To find the strain along [100] under uniaxial stress at which BaSrTi2O6 (P4mm) has a minimum direct gap of 2.36 eV (within 0.01 eV), calculations were run with RPBE using SIESTA. The data set contains runs for -1.2, 0, +1.2 and +2.4 %, and for no other settings.

The first run, at 0 %, gives 2.44 eV. The value is above the target, and a single run does not show the direction to take. A second run at -1.2 % gives 2.48 eV.

A linear estimate from the last two runs gives about +2.4 %. The next run is therefore at +2.4 %, the nearest available setting, and the result is 2.35 eV. The result is within the tolerance, so the search stops here.

The table below lists all of the runs described above, in the order in which they were made.

| strain (%) | minimum direct gap (eV) |
|---|---|
| 0 | 2.44 |
| -1.2 | 2.48 |
| 2.4 | 2.35 |